### Mg3CdF8 (Cmmm): setting the mean nearest-neighbour distance with the biaxial strain in the (100) plane

We want to find the biaxial strain in the (100) plane at which Mg3CdF8 (Cmmm) has a mean nearest-neighbour distance of 2.0460 Å, give or take 0.0020 Å. To find it, we run PET-OMat-S calculations in UPET. The available settings are limited to -1.5, 0, +1.5 and +3 %.

The first calculation is done at 0 %. It comes out at 2.0406 Å. Our current value is too low, and stretching a crystal usually moves its atoms apart. The search therefore moves to +3 %, which gives 2.0580 Å.

A straight line through the last two runs reaches the target at about +0.9 %. The nearest setting available is +1.5 %, which gives 2.0505 Å. The search ends without a match. The target of 2.0460 Å falls between the results of the neighbouring settings 0 % and +1.5 %, yet both miss it by more than the tolerance. Of the two, +1.5 % comes closest with 2.0505 Å. Drawing a straight line between them puts the target at about +0.8 %.